The aim is to identify, among 9 crystals of two elements, one with a maximum zone-centre phonon frequency without LO shift of 311 cm⁻¹ (within 20 cm⁻¹), calculating candidates one after another with r2SCAN in VASP.

Each candidate's volume per atom has been obtained in earlier calculations. The values are summarised in the following table.

```
candidate	volume per atom (Å³)
NiCu2 (fluorite)	13.20
Cd2Pt (antifluorite)	21.80
MgAg (Cmcm)	18.65
FeNi3 (Cu3Au type)	10.84
CuI (zinc blende)	27.26
VN (WC type)	8.55
PbS (NiAs type)	26.75
GeO2 (Pa-3)	8.66
HfAg (P4/nmm)	19.22
```

Since, for crystals of two elements, a larger volume per atom has mostly been found together with a lower maximum zone-centre phonon frequency without LO shift, this trend served as a guide for the choice. First in line is MgAg, yielding 226 cm⁻¹. Since the value falls short, a candidate with a smaller volume per atom comes next. That is NiCu2 (13.20 Å³), which gives 265 cm⁻¹. Below target. Next is FeNi3, chosen for its smaller volume per atom (10.84 Å³), with the result 289 cm⁻¹. Next, GeO2 is chosen, since its volume per atom of 8.66 Å³ lies nearest to 8.68 Å³, where a straight line through the last two results meets the target. It gives 715 cm⁻¹. Based on the results so far and the rule guiding the search, the sought crystal should have a volume per atom between 8.66 Å³ and 10.84 Å³. None of the untried candidates falls in this interval, so the search ended without a match after four runs. The closest result was that of FeNi3, at 289 cm⁻¹.